Elastic constant C12 of crystals that contain mercury: selection of a candidate

Among 11 crystals that contain mercury, one with an elastic constant C12 of 47 GPa within 1 GPa is sought. Each candidate is calculated separately using Stillinger-Weber in LAMMPS.

Earlier calculations provide the mean nearest-neighbour distance for all candidates, as listed below.

\begin{tabular}{lrr}
\hline
candidate & structure & mean nearest-neighbour distance (Å) \\
\hline
Zn2CdHgTe4 & I-4 & 2.688 \\
ZnCdHgS3 & P3m1 & 2.427 \\
Cd4HgSe2S3 & R3m & 2.547 \\
CdHg4S5 & I-4m2 & 2.534 \\
Zn3HgSe4 & P3m1 & 2.471 \\
ZnHgSeS & P3m1 & 2.464 \\
CdHg4S5 & P3m1 & 2.533 \\
Cd5Hg2TeS6 & R3m & 2.544 \\
ZnHgSe2 & P6\_3mc & 2.497 \\
HgCdTe2 & P-4m2 & 2.800 \\
ZnHg3Te2S2 & P3m1 & 2.539 \\
\hline
\end{tabular}

For crystals that contain mercury, earlier results indicate that the elastic constant C12 is mostly lower when the mean nearest-neighbour distance is larger. This rule guided the next choice.

1. Starting with Cd5Hg2TeS6, the calculated elastic constant C12 is 40 GPa.
2. The result is too low, so a crystal with a smaller mean nearest-neighbour distance is chosen next: ZnHgSeS, with 2.464 Å. It gives 52 GPa.
3. A straight line through the last two results puts the target at a mean nearest-neighbour distance of about 2.497 Å. Of the candidates left, ZnHgSe2 comes nearest, with 2.497 Å, and it gives 47 GPa.

This is the crystal being searched for, and the search ends after three runs.